The question addressed here is which of 11 crystals that contain gallium has a mean nearest-neighbour distance of 2.094 Å, within 0.030 Å. The mean nearest-neighbour distance is calculated with SevenNet-l3i5 in SevenNet 0.13.0, one candidate at a time.

For all candidates, the mean atomic mass is available beforehand. The values are as follows.

| candidate | structure | mean atomic mass (u) |
|---|---|---|
| GaInS3 | R32 | 56.1 |
| YAlGaN3 | P2_1 | 37.9 |
| Ga2CuAgSe4 | I-4 | 78.3 |
| Ga2AsP | P-4m2 | 61.3 |
| Ga7SbAs2P4 | Cm | 63.1 |
| Sc2AlGaIn2N6 | Cm | 41.7 |
| GaBiTeO6 | P312 | 55.8 |
| Ga2SbAs | P-6m2 | 84.0 |
| Al2GaInO6 | Cm | 33.5 |
| AlGaAg2O4 | C2/m | 47.1 |
| Ga5BiSb4 | R3m | 104.5 |

Earlier results for crystals that contain gallium show that those with a higher mean atomic mass mostly have a larger mean nearest-neighbour distance. This guides the choice of candidates.

Starting with GaInS3, the calculation gives a mean nearest-neighbour distance of 2.510 Å.

Since the value is too high, a candidate with a lower mean atomic mass follows, namely Al2GaInO6 with 33.5 u. The calculation gives 1.864 Å.

A straight line through the last two results puts the target at a mean atomic mass of about 41.5 u. Of those left, Sc2AlGaIn2N6 comes nearest (41.7 u), and it gives 2.012 Å.

A straight line through the last two results puts the target at a mean atomic mass of about 46.2 u. AlGaAg2O4 comes nearest among those left, at 47.1 u. It gives 2.084 Å.

The result matches the target of 2.094 Å, so this is the crystal that was looked for.